The goal is to find, among 9 crystals of space group I-42d, a crystal whose band gap is 2.23 eV to within 0.08 eV. The band gap was computed with DD-r2SCANH in VASP 6.6.1, candidate by candidate. For the geometries, I used structures that had already been relaxed with HSE06, a different method.

The mean atomic mass is already known for every candidate:

\begin{tabular}{lr}
\hline
candidate & mean atomic mass (u) \\
\hline
ZnSiP2 & 38.85 \\
AlAgSe2 & 73.20 \\
AlAgTe2 & 97.51 \\
Cd2SeS & 83.96 \\
AlAuS2 & 72.02 \\
ZnSiAs2 & 60.83 \\
AlAgS2 & 49.74 \\
SiS2 & 30.74 \\
AlAuTe2 & 119.79 \\
\hline
\end{tabular}

Earlier results for crystals of space group I-42d show that a higher mean atomic mass mostly goes with a smaller band gap, so that's a useful guide for picking the next candidate.

Starting with Cd2SeS, the calculated band gap is 1.98 eV. That's below the target. Next is AlAuS2, whose mean atomic mass is lower at 72.02 u, and it gives 2.18 eV. It's within the tolerance, so this is the one. Total: two runs.